We sought the biaxial strain in the (001) plane at which the minimum direct gap of GaInSeS (Pmn2_1) reaches 2.42 eV, within 0.01 eV, using G0W0@PBEsol calculations in VASP 6.6.1. Structural relaxation was carried out earlier with a separate method, r2SCAN. No setting other than -2, -1, 0, +1 and +2 % is accessible to the calculations.

We started at 0 % and obtained 2.31 eV. The result fell short of the target. A second run at -1 % was needed to see which way to move, and it gave 2.37 eV. A linear estimate from the last two runs places the target near -1.8 %. We used the nearest available setting, -2 %, and obtained 2.42 eV. This meets the tolerance. In total, the search required three runs.